### Searching crystals that contain indium for a target mean nearest-neighbour distance

The aim is to find, among 13 crystals that contain indium, one with a mean nearest-neighbour distance of 2.5299 Å, within a tolerance of 0.0400 Å. The calculations use PBEsol in VASP and are done one candidate at a time.

The following table lists the known mean atomic mass of each candidate.

| candidate | structure | mean atomic mass (u) |
|---|---|---|
| Al5InAs6 | Cm | 58 |
| LuVIn | Fmm2 | 114 |
| BaIn2Si2O8 | P-3 | 42 |
| YGaIn4N6 | P3 | 58 |
| Cs4Li2GaInCl12 | I4/mmm | 58 |
| Al3In3AsP5 | P3m1 | 55 |
| ScAl2InN4 | Imma | 34 |
| La6In2CN | Fm-3m | 109 |
| Ta3InC | Pm-3m | 134 |
| InTlAg2I4 | I422 | 130 |
| In5SbP2N2 | R3m | 79 |
| AlInB2Sb4 | P222 | 81 |
| LiInB2C2 | Imm2 | 28 |

Earlier results for crystals that contain indium show that those with a higher mean atomic mass mostly have a larger mean nearest-neighbour distance. This guides the choice of the next candidate.

Starting with InTlAg2I4, we obtain 3.0040 Å. Since the result exceeds the target, the next choice is AlInB2Sb4, whose mean atomic mass of 81 u is lower. It yields 2.5111 Å. The search therefore ends with this crystal.